## HfVSiC (R3m): determination of the pressure that yields a specified maximum atomic spin moment

For HfVSiC (R3m), the pressure was sought at which the maximum atomic spin moment equals 0.306 μB to within 0.005 μB, using GPAW with PBEsol. Of all conceivable settings, runs are possible only at 0, 5, 10 and 20 GPa.

Starting at 0 GPa gave 0.333 μB. A value that was too high was obtained with the first run, which used an extreme setting. Settings on one side only are left to be tried. 5 GPa was run next and yielded 0.304 μB. The target of 0.306 μB is thereby met within the tolerance, and the search was stopped. An exact value of 0.306 μB would be expected at approximately 4.66 GPa, by interpolation between the runs.